# Finding the pressure that gives Co8Si3Ge5 (R3) the wanted mean nearest-neighbour distance

Let's find which pressure brings the mean nearest-neighbour distance of Co8Si3Ge5 (R3) to 2.3074 Å, within 0.0010 Å. The calculations use PET-MAD-S 1.6 in UPET. We can only run the calculation at a fixed set of settings, namely 0, 3, 6 and 9 GPa.

At 6 GPa, the first calculation comes out at 2.3001 Å. The value so far is too low. We know that pressure usually brings the atoms closer together, so the next setting should lie on the side that corrects this. That points to 0 GPa, which gives 2.3140 Å. A linear estimate from the last two points puts the target near 2.8 GPa. So we go to 3 GPa, the closest available setting, and get 2.3070 Å. This result is within the tolerance, which ends the search.